At which share of As replaced by P does Al2SbAs (R3m) have a maximum zone-centre vibration frequency of 374 cm⁻¹, within 8 cm⁻¹? To find out, we run PET-OMat-S calculations in UPET at several settings. Calculations are available only at 0, 33.3, 66.7 and 100 %, so the answer has to be chosen from among these settings.

A first calculation at 100 % yields 404 cm⁻¹. We started at one end of the available settings, and the value there is too high. Only the settings on the opposite side can help, so the next run uses 66.7 % and yields 396 cm⁻¹. The last step went the right way but not far enough, so the next run is at 0 %, further on. It gives 349 cm⁻¹. Drawing a straight line through the last two results, we expect the target near 35 %. We therefore run at 33.3 %, the closest available setting, and obtain 388 cm⁻¹. No available setting meets the tolerance. The settings 0 % and 33.3 % are neighbours and their results bracket 374 cm⁻¹, but both miss it by too much. The best we can offer is 33.3 %, which gives 388 cm⁻¹, while linear interpolation between the two places the target at roughly 21 %.